Among 10 crystals of space group F-43m, we are looking for one whose effective hole mass is 1.09 mₑ, to within 0.03 mₑ. Each candidate is calculated in turn with r2SCAN in the unnamed code.

Earlier calculations provide the band gap of every candidate, as listed here.

| candidate | band gap (eV) |
|---|---|
| LiInCo4Se8 | 0.5 |
| BaLiLuTeO6 | 3.9 |
| TiMnIrGe | 0.5 |
| LiAlCo4Se8 | 0.7 |
| LaAlSnPbO6 | 3.9 |
| HfMnIrGe | 0.5 |
| LiScCo4Se8 | 1.0 |
| ZrMnIrGe | 0.8 |
| CsKAgSbCl6 | 1.6 |
| LaHfAlPbO6 | 3.7 |

Earlier results for crystals of space group F-43m show that those with a larger band gap mostly have a larger effective hole mass as well. We use this to guide the choice among the candidates.

1. The search opens with LiInCo4Se8, whose calculated effective hole mass is 0.57 mₑ.
2. We are too low, which points to a crystal with a larger band gap. With 1.6 eV, CsKAgSbCl6 fits, and it gives 0.40 mₑ.
3. CsKAgSbCl6 did not behave as the rule of thumb suggested: its result moved away from the target. So the band gap is not the whole story, and we keep searching. We are too low, which points to a crystal with a larger band gap. With 3.7 eV, LaHfAlPbO6 fits, and it gives 0.89 mₑ.
4. That is too low, so next we take a crystal with a larger band gap: BaLiLuTeO6, whose band gap is 3.9 eV. It gives 1.09 mₑ.

With that, this crystal meets the target of 1.09 mₑ, and no further candidates need checking.